**Selecting from crystals of space group P3m1 by volume per atom**

The volume per atom is to be 22.563 Å³, within 0.300 Å³, for one of 13 crystals of space group P3m1. Candidates are calculated singly with rVV10, using the unnamed code. Each candidate's mean atomic mass is already available and is listed here.

| candidate | mean atomic mass (u) |
|---|---|
| Nb3WTe6Se2 | 115.5 |
| Ga3InSe4 | 80.0 |
| Re3WTe6Se2 | 138.8 |
| Ga3GeBiTe7 | 115.3 |
| ScGeSnSbSeS4 | 62.8 |
| ZrHfSe2S2 | 82.0 |
| TiSeS | 53.0 |
| NbMoSe3S | 76.3 |
| TaW3Te4Se4 | 129.9 |
| Ti2MnSe2S4 | 48.5 |
| VW3Se2S6 | 79.4 |
| MgGe2PbO5 | 50.8 |
| Nb2W2Te4Se3S | 111.1 |

Among crystals of space group P3m1, a higher mean atomic mass has mostly gone with a larger volume per atom in earlier results, and we use this to choose.

1. Candidate 1 is Nb3WTe6Se2, with a volume per atom of 26.476 Å³.
2. Too high. We therefore take ZrHfSe2S2, whose mean atomic mass is lower (82.0 u), and obtain 24.398 Å³.
3. A linear estimate from the last two results gives a mean atomic mass of roughly 52.4 u. The closest remaining candidate is TiSeS, at 53.0 u, which gives 21.075 Å³.
4. A straight line through the last two results puts the target at a mean atomic mass of about 66.0 u. Of those left, ScGeSnSbSeS4 is nearest (62.8 u) and gives 23.764 Å³.

After four runs, the search ends without a match. The results and the guiding rule place the wanted mean atomic mass between 53.0 u and 62.8 u, but no remaining candidate lies within these bounds. Closest was ScGeSnSbSeS4, with 23.764 Å³.